This report follows a search among 8 crystals that contain zirconium. The target is a minimum direct gap of 1.40 eV within 0.03 eV, and we calculate each candidate with HSE06 in the unnamed code. Before these calculations, rVV10 relaxes all crystal structures.

The following table gives the known mean atomic mass for each candidate.

| candidate | structure | mean atomic mass (u) |
|---|---|---|
| ZrPt3Se4S4 | P2/m | 93 |
| ZrHf3S8 | P-3m1 | 74 |
| ZrSnSeS3 | P3m1 | 64 |
| ZrSn3Se8 | P-3m1 | 90 |
| ZrSn3S8 | P-3m1 | 59 |
| ZrPtS4 | P2/m | 69 |
| Zr3Se2S4 | P-3m1 | 62 |
| ZrSeS | Cm | 67 |

The search relies on earlier results for crystals that contain zirconium, in which a higher mean atomic mass mostly comes with a smaller minimum direct gap. For ZrHf3S8, the first candidate, we get 2.31 eV. To bring the value down, we take ZrPt3Se4S4, a crystal with a higher mean atomic mass of 93 u. The result is 1.13 eV. The linear estimate through the last two points is a mean atomic mass of 89 u. The nearest candidate still open is ZrSn3Se8, with 90 u. The result is 1.39 eV. With 1.39 eV, ZrSn3Se8 reaches the target of 1.40 eV. The search takes three runs.